Search over 9 crystals of space group Cmcm that contain oxygen for a density of 2.52 g/cm³, within 0.10 g/cm³. Method: PBEsol. Program: Quantum ESPRESSO. One candidate per run. Known mean atomic mass for each candidate:

| candidate | mean atomic mass (u) |
|---|---|
| VGaO4 | 30.8 |
| LiClO4 | 17.7 |
| MgGeO3 | 29.0 |
| NaClO4 | 20.4 |
| Nb2O5 | 38.0 |
| KCuO2 | 33.7 |
| Mn2O3 | 31.6 |
| CsCuO | 70.8 |
| SrHfO3 | 62.8 |

The choice follows a trend seen in earlier results for crystals of space group Cmcm that contain oxygen. There, a higher mean atomic mass mostly means a higher density.

The search starts with SrHfO3. The result is 7.72 g/cm³.

Above the target. A lower mean atomic mass is needed, so LiClO4 comes next, with 17.7 u. Its result is 2.42 g/cm³.

That matches 2.52 g/cm³. Search done after two runs.